Sifting through films that contain indium in pursuit of a given surface energy

The task is to find, among 14 films that contain indium, one with a surface energy of 0.39 J/m², give or take 0.02 J/m². Candidates are calculated one by one with PET-OMAD-S in UPET 0.3.1.

For each candidate, the mean nearest-neighbour distance has already been calculated. Those values are as follows.

| candidate | crystal structure | film | mean nearest-neighbour distance (Å) |
|---|---|---|---|
| In2SbP(11-20) | P3m1 | 8.7 Å | 2.60 |
| GaInS3(11-20) | R3c | 12.7 Å | 2.29 |
| LiInTe2(110) | I-42d | 4.6 Å | 2.81 |
| YSc2InN4(100) | I-4m2 | 9.4 Å | 2.21 |
| Ga3InAs2P2(010) | Cm | 10.0 Å | 2.39 |
| Al3In2As5(11-20) | R3m | 6.2 Å | 2.48 |
| GaIn2P3(010) | Imm2 | 18.2 Å | 2.43 |
| GaInAs2(11-20) | R3m | 12.5 Å | 2.49 |
| AlGa2In2P5(010) | Cm | 4.0 Å | 2.34 |
| MgHfIn2O6(11-20) | P-3m1 | 3.5 Å | 2.03 |
| InTlS2(100) | I4/mcm | 11.6 Å | 2.68 |
| Ga2InP3(110) | Cmc2_1 | 7.8 Å | 2.34 |
| InCd3(010) | Immm | 8.3 Å | 2.94 |
| InSb(11-20) | wurtzite | 6.9 Å | 2.80 |

Looking at earlier results for films that contain indium, a larger mean nearest-neighbour distance generally comes with a lower surface energy. This trend, limited to films that contain indium, shapes the search.

First up is Ga2InP3(110): its surface energy comes out at 0.71 J/m². That is too high, so the next candidate should have a larger mean nearest-neighbour distance: InTlS2(100), with 2.68 Å. It gives 0.18 J/m². A straight line through the last two points suggests a mean nearest-neighbour distance near 2.55 Å. Of those left, In2SbP(11-20) (2.60 Å) comes closest, and yields 0.39 J/m². This crystal is the one the search set out to find.